# Search among crystals that contain tungsten for a specified minimum direct gap

The aim is to identify, among 8 crystals that contain tungsten, one whose minimum direct gap equals 1.202 eV within 0.030 eV. Each candidate is calculated separately in VASP 6.6.1 using HSEsol. The calculations start from structures that had already been relaxed at the r2SCAN+D3(BJ) level. The following table lists the candidates together with their mean atomic mass, which is already known.

| candidate | mean atomic mass (u) |
|---|---|
| W4Se5S3 (Cm) | 102 |
| WSe2 (P6_3/mmc) | 114 |
| W4Te3Se5 (Cm) | 126 |
| W3MoTe2Se6 (Pmm2) | 115 |
| WS2 (R3m) | 83 |
| W4Se5O3 (Cm) | 98 |
| W3MoS8 (Imm2) | 75 |
| WMoS4 (Cm) | 68 |

Previous results for crystals that contain tungsten suggest that the minimum direct gap is mostly smaller when the mean atomic mass is higher, and the candidates are chosen accordingly.

The initial calculation, for WS2, returns 2.310 eV. Too high, so W3MoTe2Se6 is tried next, with a higher mean atomic mass of 115 u. Its result is 1.208 eV. This lies within the tolerance around the target of 1.202 eV, so this crystal is the one sought. The search required two runs.